Finding the strain along [001] under uniaxial stress that gives HfO2 (Pca2_1) the wanted volume per atom

The question here is what strain along [001] under uniaxial stress brings the volume per atom of HfO2 (Pca2_1) to 10.89 Å³, to within 0.01 Å³. Calculations with PBEsol in the unnamed code answer it. Calculations were possible at -2.25, -1.5, -0.75 and 0 %, and at no other settings.

Run 1 at 0 % comes out at 11.02 Å³. The value so far is too high. Since stretching a crystal usually gives it more volume, the next run goes to −1.5 %, which gives 10.93 Å³. A linear estimate gives about −2.17 %. The closest available setting is −2.25 %, with 10.88 Å³. That is within the tolerance, so the search stops here.